Adjustment of the band gap of ZrTiO4 (Pmn2_1) by variation of the strain along [100] under uniaxial stress

The band gap of ZrTiO4 (Pmn2_1) is to be brought to 3.236 eV, within 0.006 eV, by choice of the strain along [100] under uniaxial stress. Runs at several settings are calculated with PBE in Quantum ESPRESSO. Runs can be performed at the following settings only: 0, +1, +2 and +3 %.

A first run at +1 % gives 3.274 eV. This is too high, and with one run it is not yet known which way to go. A second run is made at +3 %, giving 3.196 eV. The last two runs are joined by a straight line, which meets the target at about +2.0 %. The nearest setting, +2 %, gives 3.236 eV. Since the tolerance is satisfied, the search stops at this point, after three runs.